Which of 11 crystals that contain selenium has a volume per atom of 28.8 Å³, to within 0.3 Å³? To answer this, candidates are calculated one after another with Stillinger-Weber in LAMMPS 22 Jul 2025.

The mean atomic mass of each candidate is already known and is listed below.

\begin{tabular}{lr}
\hline
candidate & mean atomic mass (u) \\
\hline
ZnSe (P3m1) & 72.18 \\
ZnCd5SeS5 (P2) & 72.23 \\
Cd8Se3S5 (Pm) & 81.03 \\
Cd3Te2Se (C222) & 111.90 \\
Zn5TeSeS3 (C222) & 62.97 \\
ZnHgSe2 (Cm) & 105.98 \\
Zn5CdSe6 (P3m1) & 76.09 \\
Zn4HgSe2S3 (Cm) & 71.62 \\
Cd4HgTe2Se3 (Cm) & 114.23 \\
Zn4TeSe2S (Aem2) & 72.39 \\
CdHg2Se3 (Cmc2\_1) & 125.08 \\
\hline
\end{tabular}

The choice of candidates is guided by earlier results for crystals that contain selenium, in which a higher mean atomic mass mostly accompanies a larger volume per atom.

Starting with Zn5TeSeS3, one obtains a volume per atom of 22.1 Å³. Since the result is too low, the search moves to a higher mean atomic mass. The candidate Cd3Te2Se, whose mean atomic mass is 111.90 u, gives 30.3 Å³. The last two results, joined by a straight line, point to a mean atomic mass of about 102.95 u. Calculation for the nearest remaining candidate, ZnHgSe2 with 105.98 u, returns 25.3 Å³. No untried candidate has a mean atomic mass between 105.98 u and 111.90 u, which is the range indicated by the results so far and by the rule guiding the search. The search is therefore closed after three runs. The closest result was 30.3 Å³, for Cd3Te2Se.